The longitudinal speed of sound should be 4.578 km/s, within 0.100 km/s. Candidates: 15 crystals that contain gallium, calculated in turn with PET-OMat-S in UPET.

The candidates and their volumes per atom, as found in earlier calculations, are as follows.

| candidate | structure | volume per atom (Å³) |
|---|---|---|
| Ga4InN5 | R-3m | 10.43 |
| ScAlGa6N8 | C2/m | 9.87 |
| Al2GaInSb4 | P-42m | 31.68 |
| Sc4GaInN6 | Cm | 13.54 |
| MgMn6Ga3As3 | P-6m2 | 14.34 |
| Sc3GaN4 | Pmmm | 11.17 |
| Nb8GaNi2Si | P422 | 16.43 |
| Ga4SbAs2P | Pmm2 | 24.46 |
| Ga2InSbAs2 | P3m1 | 27.90 |
| TaGaCd2P4 | Pmm2 | 24.05 |
| AlGaBAs3 | P3m1 | 20.39 |
| Ga3In2SbAs4 | Cm | 27.26 |
| AlGaCu | half-Heusler | 16.11 |
| YTiGa | P4/nmm | 21.77 |
| Al2GaInSb4 | Cm | 31.64 |

Among crystals that contain gallium, a larger volume per atom has mostly gone with a lower longitudinal speed of sound in earlier results. The search uses this to pick candidates.

The first candidate is AlGaCu. Its longitudinal speed of sound comes out as 4.800 km/s.

To bring the value down, Nb8GaNi2Si is chosen for its larger volume per atom (16.43 Å³). Result: 5.916 km/s.

Nb8GaNi2Si went the wrong way despite its volume per atom, so the volume per atom alone does not decide. Continuing. To bring the value down, TaGaCd2P4 is chosen for its larger volume per atom (24.05 Å³). Result: 4.084 km/s.

Linear estimate: target near volume per atom 22.00 Å³. YTiGa, at 21.77 Å³, is closest among those left and gives 4.649 km/s.

This crystal matches the target within the tolerance, which ends the search after four runs.